# Finding the strain along [110] under uniaxial stress that gives Co3Ni3PtW (P-4m2) a chosen uniaxial stress

For Co3Ni3PtW (P-4m2), we look for the strain along [110] under uniaxial stress at which the uniaxial stress comes to 2.17 GPa, within 0.30 GPa. Each run is a calculation with CHGNet 0.3.0 in the chgnet package. Calculations are available only at the following settings: -2, -1, +1 and +2 %.

At +2 %, the first calculation gives 2.81 GPa. The value so far is too high. Since more stretching needs more tensile stress, the next setting should lie on the side this indicates, so we try +1 %. It gives 1.43 GPa. The results for +1 % and +2 % enclose the target of 2.17 GPa. These two settings are neighbours, so there is nothing in between to try, and neither result lies within the tolerance. The closest result is the one for +2 %, namely 2.81 GPa. On a straight line between the two, the target corresponds to roughly +1.5 %.